### Screening films with (11-20) faces for a target electron affinity

We search 10 films with (11-20) faces for a crystal whose electron affinity is 4.5 eV to within 0.1 eV. Each candidate is calculated separately with BLYP, using VASP. The atomic positions and cell shapes had already been relaxed with PBEsol, not with the method used for these calculations. Earlier calculations provide the band gap of all candidates, listed here.

```
candidate,crystal structure,film,band gap (eV)
In2AsP(11-20),P3m1,6.3 Å,1.11
AlInCdO4(11-20),R3m,8.3 Å,1.32
GaInTe2(11-20),R-3m,4.2 Å,0.49
AlAuTe2(11-20),P3m1,8.8 Å,1.14
SnGeSiC(11-20),R3m,7.5 Å,0.19
YAlN2(11-20),R-3m,9.6 Å,1.52
ZnSnSbAs(11-20),R3m,4.3 Å,0.60
GeTe(11-20),R3m,6.2 Å,0.50
GeS(11-20),R3m,22.6 Å,0.63
Al2GaIn2P5(11-20),R3m,8.0 Å,1.45
```

For films with (11-20) faces, earlier results suggest that the electron affinity is mostly smaller where the band gap is larger. We use this as a guide.

1. First, ZnSnSbAs(11-20) is calculated, with a result of 4.0 eV.
2. The result lies below the target, so we pick GaInTe2(11-20), whose band gap of 0.49 eV is smaller. Its result is 4.5 eV.

So GaInTe2(11-20) is the crystal we were looking for, with a result of 4.5 eV.